Adjusting the biaxial strain in the (0001) plane to reach a target maximum zone-centre phonon frequency without LO shift in NbN (NiAs type)

For NbN (NiAs type), we want to find the biaxial strain in the (0001) plane at which the maximum zone-centre phonon frequency without LO shift comes to 672 cm⁻¹, within 2 cm⁻¹. We answer this with calculations using PBEsol in VASP. The settings available to us are limited to -2, -1, 0, +1 and +2 %, so the search has to stay within these values.

Our first calculation is at 0 %, and the result is 662 cm⁻¹. This is too low. From one run alone we cannot tell which way to move, so a second run is made at +2 %. It gives 644 cm⁻¹.

A linear estimate from the last two runs puts the target at about -1.1 %. The nearest setting we can use is -1 %, which gives 672 cm⁻¹. That result lies within the tolerance, and we can stop here. The search took three runs.

Here is a summary of each run in this example, in the same order as they were carried out.

```
strain (%),"max. phonon at Γ, no LO shift (cm⁻¹)"
0,662
2,644
-1,672
```